Question: which of 16 crystals that contain germanium has a maximum zone-centre phonon frequency without LO shift of 868 cm⁻¹, within 20 cm⁻¹? The maximum zone-centre phonon frequency without LO shift is calculated for one candidate at a time with SevenNet-l3i5 in SevenNet. Known values of the volume per atom, from earlier calculations, are as follows.

| candidate | structure | volume per atom (Å³) |
|---|---|---|
| Ti3Co3Si2Ge | P-62m | 13.193 |
| Ta3Si5Ge | C2 | 14.975 |
| ZrGe2SnO6 | Amm2 | 14.358 |
| SiGe7 | Pmm2 | 23.282 |
| Si2GeSnO8 | Imm2 | 9.543 |
| WSiGe | I4mm | 14.497 |
| GeSeO | P2_13 | 15.104 |
| Pt4Si3Ge | Pm | 15.869 |
| Sr2TiGeO6 | Fm-3m | 11.816 |
| Cd2GeSnO6 | R3 | 11.888 |
| NiPtSiGe | Pmn2_1 | 14.646 |
| SiGe | Pmma | 21.908 |
| ZrHfGe2O8 | I-4m2 | 12.005 |
| PdIr3Si3Ge | Pm | 14.964 |
| Ni4Si3Ge | R3 | 11.904 |
| VFeIrGe | F-43m | 13.228 |

Within crystals that contain germanium, the volume per atom and the maximum zone-centre phonon frequency without LO shift have tended to move in opposite directions: those with a larger volume per atom mostly have a lower maximum zone-centre phonon frequency without LO shift. This informs the choice. First up is Sr2TiGeO6, at 777 cm⁻¹. That is too low, so a crystal with a smaller volume per atom is next: Si2GeSnO8, with a volume per atom of 9.543 Å³. It gives 870 cm⁻¹. That matches the target of 868 cm⁻¹, and the search ends after two runs.